# Finding a target band gap among crystals that contain hafnium

Calculations with PBE in VASP, done one candidate at a time, were used to find which of 12 crystals that contain hafnium has a band gap of 2.477 eV, within 0.100 eV. The structures had been relaxed with PBEsol beforehand. Candidates with their known mean atomic mass:

| candidate | mean atomic mass (u) |
|---|---|
| HfMoO5 (I4mm) | 51 |
| Hf2TaWO8 (Cmm2) | 71 |
| Hf3C2N (I4/mmm) | 96 |
| ZrHfSi2 (P2_1/c) | 81 |
| SrHf2PbO6 (Fm-3m) | 75 |
| Zr4HfSe10 (R-3m) | 89 |
| ZrHf2Ge3N8 (P1) | 56 |
| Hf2TiV2N5 (Immm) | 58 |
| CaHf4Zn2SnO12 (Immm) | 60 |
| Ca2ZrHfO6 (P4/mmm) | 45 |
| CaHf2PbO6 (Pmm2) | 70 |
| HfNiSi2 (Pmn2_1) | 73 |

For crystals that contain hafnium, previous results show a trend: higher mean atomic mass, mostly smaller band gap. The choice of candidates follows it.

Hf2TaWO8 first: 0.000 eV. Since the value is too low, a lower mean atomic mass is needed. HfMoO5, with 51 u, gives 0.998 eV. The result is too low. Ca2ZrHfO6, whose mean atomic mass is 45 u and so lower, gives 3.487 eV. Nothing found. Going by the data collected and the rule the search follows, the window for mean atomic mass is 45 u to 51 u, and no remaining candidate sits inside it. The nearest value came from Ca2ZrHfO6: 3.487 eV.